Here the question was which of 9 crystals that contain tin reaches a shear modulus of 47.64 GPa, to within 4.00 GPa. The candidates were done one after another with PBE in VASP.

From earlier calculations, the mean nearest-neighbour distance of each candidate is already known:

```
candidate,structure,mean nearest-neighbour distance (Å)
SiGeSn2O8,Immm,1.881
SrCaSn2O6,Fm-3m,2.214
Si4SnC5,I-4m2,1.934
SnO,rock salt,2.559
BaCaSn2O6,Fm-3m,2.233
Mg3SnSe4,Pm-3m,2.841
SnSiO4,Cmmm,1.854
Si3Sn,R3m,2.430
MgSn2Se2S,P-3m1,2.860
```

For crystals that contain tin, earlier results suggest a trend: the mean nearest-neighbour distance and the shear modulus tend to move in opposite directions, so those with a larger mean nearest-neighbour distance mostly have a lower shear modulus. This guides which one to pick. For the first run I took Mg3SnSe4, and the result is 33.85 GPa. This is less than the target, which points toward a smaller mean nearest-neighbour distance. SnO, with 2.559 Å, gives 23.96 GPa. Against expectation, the result for SnO is further from the target. The mean nearest-neighbour distance is evidently not the whole story, so the search continues. Since the value falls short, the next candidate is Si3Sn, whose mean nearest-neighbour distance of 2.430 Å is smaller. The result is 45.90 GPa. That is close enough to 47.64 GPa, so the search stops with this crystal.